This section asks one question. What biaxial strain in the (001) plane gives GaAs (zinc blende) a phonon-limited hole mobility at 300 K of 564.2 cm²/(V s), within 30.0 cm²/(V s)? Runs with PBEsol in Quantum ESPRESSO settle it. Mobilities combine HSE06 bands (VASP) with GGA electron–phonon couplings (Quantum ESPRESSO). The calculations can be done at -3, -2, -1 and 0 % only.

The first run, at -2 %, gives 848.4 cm²/(V s). The value is too high. A single run gives no direction, so we try 0 %. The result is 400.4 cm²/(V s). The last two runs define a straight line. It meets the target near -0.7 %. The nearest setting we can use is -1 %, which gives 572.8 cm²/(V s). The value falls within the tolerance. The search took three runs in all.